Control of the band gap of ZnSe (zinc blende) by way of the pressure

This search looks for the pressure at which the band gap of ZnSe (zinc blende) equals 1.37 eV, with a tolerance of 0.01 eV. The calculations are done with PBEsol in FLEUR MaX-R8.1. Calculations are available only at 0, 1, 2 and 3 GPa.

The first run, at 0 GPa, gives 1.25 eV. A value too low at the extreme setting leaves settings on one side only. Of these, 2 GPa comes next. Its result is 1.37 eV. With the target at 1.37 eV, the result falls within the tolerance. The search therefore stops.